Finding the biaxial strain in the (001) plane that gives CaCdSn2 (P4/mmm) a set density

Quantum ESPRESSO 7.5 calculations with PBE guide the search. The target is a density of 6.251 g/cm³ for CaCdSn2 (P4/mmm), within 0.010 g/cm³. We vary the biaxial strain in the (001) plane. Our data set gives results at -1.2, 0, +1.2 and +2.4 % only.

The first run, at +2.4 %, gives 6.058 g/cm³.

Our current result is too low. Because stretching a crystal usually lowers its density, we choose 0 % next. That run gives 6.246 g/cm³. We are within the tolerance now, and the search stops after two runs.